## Tuning the band gap of Mg2ZnO3 (P-3m1) by biaxial strain in the (0001) plane

This entry seeks the biaxial strain in the (0001) plane at which Mg2ZnO3 (P-3m1) has a band gap of 2.879 eV. A deviation of 0.020 eV is accepted. The runs use revTPSS in VASP 6.6.1. Runs are available only at the following settings: 0, +1, +2 and +3 %.

The first run, at 0 %, gives 3.065 eV. The opening run used the extreme setting at one end. Its value lay above the target. The remaining candidates all lie on one side of it. Of these, +2 % comes next. It yields 2.920 eV. By a linear estimate, the target lies near +2.6 %. The next run uses +3 %, which is nearest. It gives 2.827 eV. The results for +2 % and +3 % straddle 2.879 eV. The two settings are neighbours, so no setting lies between them. Neither result is close enough. The closest setting is +2 %, with a value of 2.920 eV. The target would be reached at about +2.4 % on a straight line.

Every run is listed in the table that follows. The rows keep the order in which the runs were made.

```
strain (%),band gap (eV)
0,3.065
2,2.920
3,2.827
```